For Bi2Te2Se (single layer), the biaxial strain in its plane is varied until the effective hole mass reaches 0.67 mₑ within 0.01 mₑ. All runs use r2SCAN in VASP. Calculations can be performed at -0.75, 0, +0.75 and +1.5 % only.

Starting at 0 %, the run returns 0.35 mₑ.
The value is below the target, and the direction is not yet known. A second run is made at -0.75 %, giving 0.34 mₑ.
The result moved away from the target, so the search turns to +0.75 %, on the other side. It gives 0.64 mₑ.
The direction was right, the step too small. Continuing to +1.5 % gives 0.67 mₑ.
This value is close enough to the target, and the search stops here.